Finding the thickness of a film with (11-20) faces at which Al3Sb2As (P3m1) reaches a target ionisation energy

Using GPAW with PBE, we search for the thickness of a film with (11-20) faces that gives Al3Sb2As (P3m1) an ionisation energy of 4.80 eV, accepting any result within 0.01 eV of this value. All calculations start from crystal structures that had been relaxed beforehand with PBEsol. Within the present set of calculations, the setting can take only the values 4.2, 6.4, 8.5 and 10.6 Å, and values in between are not accessible.

At 8.5 Å, the starting point of the search, the result is 4.82 eV.

The first value is above the target, and to learn which direction to take, we perform a second run at 4.2 Å, where the result is 5.10 eV.

The last step went the wrong way, so the next run is made on the other side, at 10.6 Å, and gives 4.79 eV.

With this value inside the tolerance, the search is complete after three runs.

Below, the runs are listed one by one in the order in which they were made.

```
thickness (Å),ionisation energy (eV)
8.5,4.82
4.2,5.10
10.6,4.79
```